Using LDA in VASP 6.6.1, I look for the strain along [100] under uniaxial stress at which Mg7ZnO8 (Cmmm) reaches a volume per atom of 8.98 Å³, within 0.01 Å³. Runs are available at -2.25, -1.5, -0.75 and 0 % and at no other settings.

Starting at 0 %, I get 9.06 Å³. My current result is too high, and stretching a crystal usually gives it more volume. I therefore chose -0.75 % and obtained 9.02 Å³. The linear estimate from the last two runs is about -1.50 %. I run the closest setting, -1.5 %, and get 8.98 Å³. This meets the target within the tolerance, which ends the search after three runs.

I summarise all of these runs in the following table, in the order made.

```
strain (%)  volume per atom (Å³)
0                           9.06
-0.75                       9.02
-1.5                        8.98
```